At which biaxial strain in the (001) plane does the density of NaInO (P4/mmm) come to 5.12 g/cm³, give or take 0.01 g/cm³? We answer this with PBEsol runs in VASP 6.6.1. The available settings are limited to -0.5, 0, +0.5 and +1 %, and the answer must be sought among these.

We started at +0.5 % and got 5.08 g/cm³. The value so far is too low. Since stretching a crystal usually lowers its density, the next run uses -0.5 %, which gives 5.18 g/cm³. Drawing a straight line through the last two points puts the target near +0.10 %. So next is 0 %: 5.13 g/cm³. That matches 5.12 g/cm³ within the tolerance. Search finished.

For the record, every run described so far is listed below in the order it was done.

| strain (%) | density (g/cm³) |
|---|---|
| 0.5 | 5.08 |
| -0.5 | 5.18 |
| 0 | 5.13 |